Search for a target elastic constant C44 in a set of crystals of four elements

This brief records a search among 10 crystals of four elements for an elastic constant C44 of 24.42 GPa (tolerance 2.00 GPa). Each candidate is calculated in turn with SevenNet 0.13.0 at the SevenNet-l3i5 level.

Previous calculations give the following volumes per atom for the candidates.

```json
[
  {"candidate": "Al3SbAsP (P3m1)", "volume per atom (Å³)": 24.63},
  {"candidate": "Ti3V3Al2C4 (P-3m1)", "volume per atom (Å³)": 12.00},
  {"candidate": "MgHg2Te2Se (I-4m2)", "volume per atom (Å³)": 34.11},
  {"candidate": "Al4Co2NiPt (P4/mmm)", "volume per atom (Å³)": 12.50},
  {"candidate": "YAl2GaN4 (P-42m)", "volume per atom (Å³)": 12.87},
  {"candidate": "Nb2Co7WMo3 (R3m)", "volume per atom (Å³)": 13.07},
  {"candidate": "MnCoNiSi (F-43m)", "volume per atom (Å³)": 11.26},
  {"candidate": "La2TiPbO6 (R-3)", "volume per atom (Å³)": 15.46},
  {"candidate": "Al2Ga4As3N3 (P3m1)", "volume per atom (Å³)": 16.89},
  {"candidate": "HfTiMn2O6 (R3)", "volume per atom (Å³)": 11.84}
]
```

For crystals of four elements, previous results indicate that the elastic constant C44 is mostly lower where the volume per atom is larger. The choice of candidates is guided accordingly.

The search starts with Al4Co2NiPt, and the result is 70.94 GPa. The result is too high, so a crystal with a larger volume per atom is taken next: Al3SbAsP, with a volume per atom of 24.63 Å³. It gives 25.79 GPa. This is the crystal that was sought, and the search ends here.